Searching crystals of space group Cmc2_1 for a chosen mean nearest-neighbour distance

Which of 17 crystals of space group Cmc2_1 has a mean nearest-neighbour distance of 1.9387 Å, within 0.0300 Å? We calculate the mean nearest-neighbour distance with MACE-MPA-0 in MACE 0.3.16, one candidate at a time. We already have the mean atomic mass for all candidates, as listed below.

```
candidate,mean atomic mass (u)
Mg3TeSe2,59.74
La2Ti2O7,44.14
Ag2GeS3,64.09
WMo2N3,69.63
Si3GeC2,30.15
Ga3P2N,47.52
Al3AsN2,30.65
GePbO2,77.96
Li2PbO3,44.85
MgCd2TeSe2,89.11
Li2SiO3,14.99
Cd3TeSe2,103.80
Mg3Ti2O7,23.39
TaZn2N3,58.96
Zn3TeO2,59.29
Zn3SO2,43.37
NbSi2C3,30.85
```

For crystals of space group Cmc2_1, a higher mean atomic mass has mostly gone together with a larger mean nearest-neighbour distance in earlier results, and this helps us decide which candidate to try.

The search starts with Cd3TeSe2, which gives 2.7273 Å. That is too high. Moving to a lower mean atomic mass, we take Zn3SO2, whose mean atomic mass is 43.37 u. Its result is 2.0600 Å. From a linear estimate, a mean atomic mass of about 32.39 u should hit the target. Of the remaining crystals, NbSi2C3 is closest at 30.85 u, and its result is 1.9185 Å. Since this is close enough to 1.9387 Å, we have found the crystal and stop here after three runs.